Setting the share of S replaced by Se to obtain a target volume per atom for NaCu4S4 (P-3m1)

We want to know the share of S replaced by Se for which the volume per atom of NaCu4S4 (P-3m1) comes to 17.544 Å³ within 0.100 Å³. Calculations with r2SCAN, carried out in GPAW, will tell us. The calculations in this exercise can only be run at the following settings: 0, 25, 50, 75 and 100 %.

At 100 %, where we start, the calculation gives 19.529 Å³. Since the first run already sat at an end of the range and came out too high, the search can only move the other way. 75 % gives 18.879 Å³. A straight line through the last two runs reaches the target at about 24 %. The nearest available setting is 25 %, and it gives 17.494 Å³. The result is within the accepted tolerance, so we can stop.